Which of 12 crystals that contain titanium has a density of 4.651 g/cm³, within 0.200 g/cm³? We calculate the density with HSEsol in the unnamed plane-wave code, one candidate at a time. The following table shows the known mean atomic mass of each candidate.

| candidate | structure | mean atomic mass (u) |
|---|---|---|
| TiW2CN2 | Cm | 75.9 |
| Ti3TaCu2 | P4/mmm | 75.3 |
| Ti2TaSi4Ge2 | C222 | 59.4 |
| Ti2NbSi4Ge2 | C222 | 49.6 |
| Ti2S | P6_3/mmc | 42.6 |
| Ti3Ir | Pm-3n | 84.0 |
| Sr2TiRuO6 | Fm-3m | 42.0 |
| SrTiO3 | cubic perovskite | 36.7 |
| Ti2Nb2CN3 | P4mm | 41.9 |
| Ti3SiC2 | P6_3/mmc | 32.6 |
| Ti3Co2Cu | P4/mmm | 54.2 |
| TiSi2 | Cmcm | 34.7 |

Earlier results for crystals that contain titanium show that those with a higher mean atomic mass mostly have a higher density. We use this to guide the choice of the next candidate. The first candidate is Ti2TaSi4Ge2, with a density of 6.887 g/cm³. The value lies above the target. We therefore choose a crystal with a lower mean atomic mass, namely Ti2S (42.6 u), which gives 4.616 g/cm³. This crystal is the one we were looking for, so the search ends after two runs.